At which pressure does the density of BiSbS3 (Immm) reach 6.25 g/cm³, within 0.03 g/cm³? Calculations with r2SCAN+D3(BJ) in VASP 6.6.1 should answer this. Only a fixed set of settings can be run here: 0, 2, 4 and 6 GPa.

At 0 GPa, the result is 5.77 g/cm³.

We are too low at the moment. Since pressure raises the density, 4 GPa is the sensible next step. It comes out at 6.25 g/cm³.

That matches 6.25 g/cm³ within the tolerance, so no more runs are needed.